Problem: which of 11 potassium-doped crystals has a substitution energy of 0.969 eV, within 0.200 eV? I calculate the substitution energy with PBEsol in Quantum ESPRESSO, one candidate at a time.

For each candidate I already know the distance to the site's neighbours from earlier calculations:

| candidate | crystal structure | defect | mean distance to neighbours (Å) |
|---|---|---|---|
| AgAuF4 | I4/mcm | K-doped, cell of 24 atoms | 2.65 |
| CsRb3H4 | Pm-3m | K-doped, cell of 32 atoms | 2.85 |
| NaF | rock salt | K-doped, cell of 32 atoms | 2.48 |
| BaFe2AsP | I4mm | K-doped, cell of 25 atoms | 3.60 |
| SrTl | P4/mmm | K-doped, +2.4% biaxial strain in the (001) plane, cell of 32 atoms | 3.76 |
| Cs2NaLaCl6 | Fm-3m | K-doped, cell of 40 atoms | 2.83 |
| LaVGe3 | P6_3/mmc | K-doped, cell of 30 atoms | 3.13 |
| RbAgF3 | I4/mcm | K-doped, cell of 30 atoms | 3.05 |
| SrCd | CsCl type | K-doped, cell of 32 atoms | 3.52 |
| CsRbNiF6 | F-43m | K-doped, cell of 36 atoms | 3.05 |
| TlPF6 | R-3m | K-doped, cell of 32 atoms | 3.05 |

Earlier results for potassium-doped crystals show that those with a larger distance to the site's neighbours mostly have a higher substitution energy. I use this to choose the next candidate.

My first choice is K-doped TlPF6, which gives −2.445 eV. The value is too low, so the next candidate is K-doped SrTl, with a larger distance to the site's neighbours of 3.76 Å. It yields 1.022 eV. With this I have found the crystal for the target of 0.969 eV after two runs.